Calculations with PBEsol in VASP 6.6.1, done one candidate at a time, are used to find which of 10 crystals of four elements has a density of 8.7 g/cm³ within 0.2 g/cm³. Known values of mean atomic mass for all candidates are listed below.

```
candidate	structure	mean atomic mass (u)
MgCdS2O8	Amm2	27.4
Nb4Co4Sn3Pb	P-43m	97.6
Al6NiCu2Ru3	Cmmm	54.2
Mn2Fe2CoNi	P4mm	56.5
In4I2BrCl	Cm	103.6
Mg4PNCl2	I-4m2	26.6
Ga3InB2P6	P-4m2	44.3
Ga2AgAsSe2	I-4m2	80.0
Ta3Ni3SiGe2	P-6	99.1
Sn4PbTe4Se	I4/mmm	127.1
```

In earlier results for crystals of four elements, crystals whose mean atomic mass is higher mostly had a higher density. The search follows this rule within the family.

A first calculation, for Ta3Ni3SiGe2, yields 12.0 g/cm³. Too high a value calls for a lower mean atomic mass. The candidate Mn2Fe2CoNi, with 56.5 u, is calculated next and gives 8.6 g/cm³. Here the crystal that was looked for is found, and no further candidates are needed.